## Finding the strain along [1-100] under uniaxial stress that gives MnNiGe (P6_3/mmc) a chosen volume per atom

For MnNiGe (P6_3/mmc), the question is which strain along [1-100] under uniaxial stress brings the volume per atom to 12.826 Å³ within 0.020 Å³. Calculations with PBE in VASP 6.6.1 were used to find out. It should be said that runs could only be carried out at -3, -1.5, 0, +1.5 and +3 %, and no intermediate settings were considered.

The first run, at +1.5 %, gives 12.756 Å³. It is known that stretching a crystal usually gives it more volume. As the result up to this point was too low, this pointed towards +3 %, which gave 12.829 Å³. This is within the tolerance, so the search ended here. Interpolation between the runs places exactly 12.826 Å³ at about +2.94 %.